Target: a band gap of 3.251 eV (tolerance 0.007 eV) for Sc2GaInO6 (Cm), adjusted through the strain along [010] under uniaxial stress. Method: PBE, the unnamed code. The computed settings are restricted to -1.5, -0.75, 0, +0.75 and +1.5 %.

Starting at 0 %, the calculation gives 3.098 eV. As the value is below the target and its dependence on the setting is not yet known, a further run was made at +1.5 %, yielding 2.969 eV. Drawing a straight line through the last two points places the target at about -1.78 %. The run at -1.5 %, the nearest available setting, gives 3.255 eV. The result agrees with the target of 3.251 eV within the tolerance, so no further runs were made.